Selection from films with (11-20) faces that contain arsenic by electron affinity

This search targets an electron affinity of 3.456 eV, within 0.050 eV, among 10 films with (11-20) faces that contain arsenic. Each candidate is calculated separately with PBE+D3(BJ) in CP2K. Before the calculations, each crystal structure was relaxed with PBEsol. Previous calculations provide the following values of band gap for the candidates:

| candidate | crystal structure | film | band gap (eV) |
|---|---|---|---|
| In2AsN(11-20) | P3m1 | 7.7 Å | 0.394 |
| In5SbAs3P(11-20) | R3m | 8.7 Å | 0.899 |
| LaZnAgAs2(11-20) | P3m1 | 6.4 Å | 0.358 |
| Al3AsP2(11-20) | P3m1 | 5.9 Å | 0.298 |
| Al2In3Sb4As(11-20) | R3m | 4.4 Å | 1.335 |
| Ga2InAs2P(11-20) | P3m1 | 6.1 Å | 0.394 |
| Cd2AsCl(11-20) | R3m | 4.4 Å | 1.970 |
| GaAs(11-20) | wurtzite | 12.0 Å | 1.178 |
| GaIn2As3(11-20) | P3m1 | 8.4 Å | 1.002 |
| Ga4InSbAs4(11-20) | R3m | 6.2 Å | 0.208 |

The choice of the next candidate follows a trend seen in earlier results for films with (11-20) faces that contain arsenic: a larger band gap mostly accompanies a smaller electron affinity. The search begins with Al2In3Sb4As(11-20). Its calculated electron affinity is 3.629 eV. The result exceeds the target. We turn to Cd2AsCl(11-20), whose band gap is larger at 1.970 eV, and obtain 3.501 eV. With the target of 3.456 eV met, this crystal is the one sought, found after two runs.